Search over pressure for Na (bcc). Target Young's modulus: 17.0 GPa within 0.4 GPa. Each run is a PBEsol calculation in VASP. Calculations can be done for 0, 2, 4, 6 and 8 GPa and for no other settings.

Starting point: 0 GPa. Result: 8.2 GPa. Run one was at an extreme setting. The value was below the target. Only one direction is left to search. 2 GPa was tried next. Result: 10.8 GPa.

Drawing a straight line through the two latest runs points to about 6.8 GPa. So the next run is at 6 GPa, which gives 16.3 GPa. The change was in the right direction. A further step to 8 GPa gives 17.3 GPa. This is within the tolerance. The search ends here.